Screening of films with (110) faces for a given electron affinity

This section searches 8 films with (110) faces for an electron affinity of 4.5 eV ± 0.1 eV. Calculations use PBEsol in GPAW 26.7.0, one candidate at a time. The band gap of each candidate is known from earlier calculations:

\begin{tabular}{lrrr}
\hline
candidate & crystal structure & film & band gap (eV) \\
\hline
LiI(110) & rock salt & 8.5 Å & 3.7 \\
CsTlICl(110) & P4mm & 10.2 Å & 2.7 \\
Cs2NaFeF6(110) & Fm-3m & 9.2 Å & 0.9 \\
ZnS(110) & zinc blende & 15.2 Å & 2.3 \\
SrTe(110) & rock salt & 11.7 Å & 1.4 \\
Al5P3N2(110) & – & 10 Å, N at the surface & 0.3 \\
CsBr(110) & CsCl type & 9.0 Å & 3.9 \\
ZnSe(110) & – & 8 Å, Se at the surface & 1.9 \\
\hline
\end{tabular}

For films with (110) faces, earlier results indicate that the electron affinity is mostly smaller where the band gap is larger. Candidates are selected accordingly. SrTe(110) is calculated first. Result: 2.7 eV. The value is too low. Al5P3N2(110), whose band gap is smaller at 0.3 eV, is calculated next and gives 4.5 eV. This crystal fits the search, which ends after two runs.